## Screening crystals that contain tantalum by density of states near the Fermi level

The goal here is to find, among 11 crystals that contain tantalum, a crystal with a density of states near the Fermi level of 0.358 states/eV per atom, within 0.040 states/eV per atom. Each candidate is calculated separately with PBE in SIESTA.

Earlier calculations give the volume per atom for every candidate, as shown in the following table.

```
candidate          volume per atom (Å³)
TaW2 (Fmmm)                      16.783
Ti2TaC3 (P-3m1)                  10.596
Hf2TiTaN4 (P2/m)                 11.051
RbScTa2O6 (I-42m)                12.614
TaMo (P4/nmm)                    16.952
Ta2NbGe6 (C222)                  16.626
Hf2Ta3C5 (C2/m)                  11.723
TiTaAl2 (Pmmm)                   16.531
TiTaW2 (Pmmm)                    16.630
TiTaC2 (P4/mmm)                  10.758
Ti3TaW4 (Cmmm)                   16.634
```

In earlier results for crystals that contain tantalum, the volume per atom and the density of states near the Fermi level mostly rise together, so a larger volume per atom points to a higher density of states near the Fermi level. This guides the choice.

The first candidate is TiTaW2, with a density of states near the Fermi level of 1.252 states/eV per atom. That is too high. Moving to a smaller volume per atom, we take Ti2TaC3, whose volume per atom is 10.596 Å³. Its result is 0.260 states/eV per atom. The linear estimate from the last two results is a volume per atom of about 11.192 Å³. The closest remaining candidate is Hf2TiTaN4, with 11.051 Å³, and it yields 0.388 states/eV per atom. This crystal is the one we were looking for, so the search ends after three runs.